Which biaxial strain in the (0001) plane gives MoSiC2 (P3m1) a Fermi velocity of 3.463 ×10⁵ m/s within 0.030 ×10⁵ m/s? Calculations with PBE in Quantum ESPRESSO 7.5 answer this. Only 0, +0.8, +1.6 and +2.4 % can be used as settings for the runs.

We start at +0.8 % and obtain 3.515 ×10⁵ m/s. The result is above the target. A run at +1.6 % shows which way to move, giving 3.385 ×10⁵ m/s. Between the neighbouring settings +0.8 % and +1.6 %, the result crosses 3.463 ×10⁵ m/s, but neither setting lands within the tolerance. The nearest result is 3.515 ×10⁵ m/s, at +0.8 %. Interpolating linearly between the two gives about +1.12 % for the target.